The lattice parameter c of Cd3HgTe3S (R3m) as a function of share of Te replaced by Se, with a search for a target value

The question is which share of Te replaced by Se brings the lattice parameter c of Cd3HgTe3S (R3m) to 11.00 Å within 0.03 Å. I calculate this with Stillinger-Weber in LAMMPS. I could only run the calculations at 0, 33.3, 66.7 and 100 %.

I start at 100 %, which gives 10.42 Å. The first run uses the setting at one end of the range and gives a value that is too low. Only settings on one side remain, so 33.3 % comes next. It gives 10.80 Å. The last step went the right way but not far enough, so I go on to 0 %. It gives 10.99 Å. This result is within the tolerance, which ends the search after three runs.

Here is the complete set of runs, in the sequence in which I performed them.

| share replaced (%) | c (Å) |
|---|---|
| 100 | 10.42 |
| 33.3 | 10.80 |
| 0 | 10.99 |